The aim is to establish the biaxial strain in the (0001) plane for which the volume per atom of GaSe (P6_3/mmc) lies within 0.060 Å³ of 23.513 Å³. To this end, runs at several settings were made with CHGNet 0.3.0+D3(BJ) in the chgnet package. Calculations can be performed only at the following settings: -2.4, -1.2, 0, +1.2 and +2.4 %.

The first run, at 0 %, gives 23.840 Å³. At this stage the result is too high. It is known that stretching a crystal usually gives it more volume, and the search therefore moves to −1.2 %, where the value is 23.525 Å³. It agrees with the target of 23.513 Å³ within the tolerance, which concludes the search.